**Screening crystals of two elements by minimum direct gap**

We have 9 crystals of two elements and want one whose minimum direct gap is 3.857 eV, give or take 0.200 eV. We calculate the minimum direct gap for one candidate after another with HSEsol in VASP. We take the crystal structures as relaxed beforehand with PBEsol, and compute everything here on top of them.

The table gives the mean atomic mass of each candidate, which we know from the start:

| candidate | mean atomic mass (u) |
|---|---|
| BN (zinc blende) | 12 |
| RuTe2 (Pnnm) | 119 |
| CaCl2 (fluorite) | 37 |
| GaP (wurtzite) | 50 |
| HfO2 (P3_121) | 70 |
| InSb (zinc blende) | 118 |
| ZnS (wurtzite) | 49 |
| KCl (rock salt) | 37 |
| Al4C3 (R-3m) | 21 |

If we look at earlier results for crystals of two elements, a higher mean atomic mass mostly comes with a smaller minimum direct gap. We choose the next candidate with that in mind. The first candidate is InSb, which gives 0.326 eV. Too low. We move to a lower mean atomic mass and take GaP, whose mean atomic mass is 50 u. It gives 2.136 eV. The result is below the target, so we go for a lower mean atomic mass. With Al4C3, at 21 u, we get 2.897 eV. Since we're below the target, we try BN, with its lower mean atomic mass of 12 u. It gives 10.567 eV. We stop the search at this point. Every result so far, read together with the search rule, points to a mean atomic mass from 12 u to 21 u. None of the remaining candidates sits in that interval. Of everything we computed, Al4C3 comes closest with 2.897 eV.